### Setting the thickness of a film with (11-20) faces to reach a wanted density of states near the Fermi level for TaNbN2 (P-6m2)

We want the thickness of a film with (11-20) faces that brings the density of states near the Fermi level of TaNbN2 (P-6m2) to 0.59 states/eV per atom, with a tolerance of 0.02 states/eV per atom. To find it, we run calculations with PBE in CP2K 2026.2 at several settings. The available settings are limited to 4.5, 6, 7.4 and 8.9 Å.

At 8.9 Å, the first calculation gives 0.36 states/eV per atom. We began at one end of the range and got a value below the target. The search can only continue in one direction now. Trying 6 Å gives 0.58 states/eV per atom. This meets the target of 0.59 states/eV per atom within the tolerance, which took two runs in all.